**Which of the crystals of space group P-4m2 has the wanted maximum zone-centre phonon frequency without LO shift?**

We search 14 crystals of space group P-4m2 for a maximum zone-centre phonon frequency without LO shift of 373 cm⁻¹, within 20 cm⁻¹, calculating one candidate after another with PET-OMat-S as implemented in UPET 0.3.1. Below we list the mean atomic mass, which is already available for all candidates.

| candidate | mean atomic mass (u) |
|---|---|
| ZrVO4 | 34.36 |
| CdHgS2 | 94.28 |
| Si2GeSn | 61.88 |
| Mn3Al2Co3 | 49.45 |
| LiAuPbN2 | 87.82 |
| ZrV3O8 | 31.00 |
| Y2AlInN4 | 46.96 |
| MnFeCo2Ni4 | 57.93 |
| Si14GeC | 29.86 |
| Co4Ni3Cu | 59.42 |
| Co2CuAg3Sn2 | 92.81 |
| Ta6AlPt | 163.47 |
| NiPd2RuGe2 | 86.31 |
| Fe2PCl | 44.53 |

For crystals of space group P-4m2, a higher mean atomic mass has mostly gone along with a lower maximum zone-centre phonon frequency without LO shift in earlier results. That trend guides which candidate to try. We begin with CdHgS2, whose maximum zone-centre phonon frequency without LO shift comes out as 263 cm⁻¹. The last result is too low, which points to a crystal with a lower mean atomic mass. For Co4Ni3Cu, with 59.42 u, we get 270 cm⁻¹. Since the result is below the target, the next candidate should have a lower mean atomic mass. We pick ZrVO4 (34.36 u), which gives 645 cm⁻¹. A straight line through the last two results puts the target at a mean atomic mass of about 52.54 u. Of the remaining candidates, Mn3Al2Co3 (49.45 u) comes closest, and it gives 362 cm⁻¹. That makes it the crystal the search was after, and it ends after four runs.